## Target minimum direct gap of WMoO6 (Pc) and the corresponding shear strain between [001] and [010]

The question is at which shear strain between [001] and [010] the minimum direct gap of WMoO6 (Pc) comes to 2.03 eV, within 0.01 eV. It was answered by calculations with r2SCAN using GPAW. No settings other than 0, +1.2, +2.4 and +3.6 % can be used in the calculations.

At 0 %, the first calculation yielded 2.16 eV. Since the first run, at the outermost setting, gave too high a value, only one direction was left open. Accordingly, +2.4 % was examined next, and 2.07 eV was obtained.

According to a straight line through the two latest results, the target lies at about +3.5 %. At +3.6 %, the nearest possible setting, 2.01 eV was obtained. No setting was found to meet the target. Results for +2.4 % and +3.6 %, which are adjacent among the available settings, enclose 2.03 eV, yet both lie outside the tolerance. Linear interpolation places the target near +3.2 %. The closest result, 2.01 eV, was obtained for +3.6 %.